The target is a lattice parameter a of 6.124 Å for SiGeO4 (Cmmm), with a tolerance of 0.004 Å. Runs with PBE in VASP 6.6.1 are made at different values of the pressure until it is met. Calculations are available only at 0, 2, 4, 6 and 8 GPa.

Starting at 4 GPa, the calculation returns 6.086 Å.
Because pressure usually shortens the lattice parameters, the search can respond to a value that is too low in a definite way. It continues with 0 GPa. That run gives 6.126 Å.
The run at 0 GPa meets the target with a value of 6.126 Å. This required two runs in total.